Calculations with PBEsol (VASP) were used to establish which pressure brings the lattice parameter a of NbMoN2 (R-3m) to 3.072 Å, with a tolerance of 0.002 Å. Runs are restricted to 0, 3, 6, 9 and 12 GPa.

Starting at 0 GPa, the calculation yields 3.097 Å. Given that pressure usually shortens the lattice parameters, and that the value so far is too high, the next setting is 6 GPa. It gives 3.080 Å. A straight line through the last two runs reaches the target at about 8.8 GPa. The nearest available setting is 9 GPa, which gives 3.072 Å. The result meets the target of 3.072 Å within the tolerance, which ends the search.